**Search over share of Te replaced by Se for the lattice parameter c of Bi2Te3 (R-3m)**

Which share of Te replaced by Se brings the lattice parameter c of Bi2Te3 (R-3m) to 10.046 Å, within 0.040 Å? r2SCAN+D3(BJ) calculations in the unnamed code are made at several settings to find out. Runs are available only at 0, 33.3, 66.7, 83.3 and 100 %.

The run at 66.7 % comes first and gives 10.331 Å.

With the result too high and only one run so far, a second is made at 100 %: 10.053 Å. This is within the tolerance. The search ends after two runs.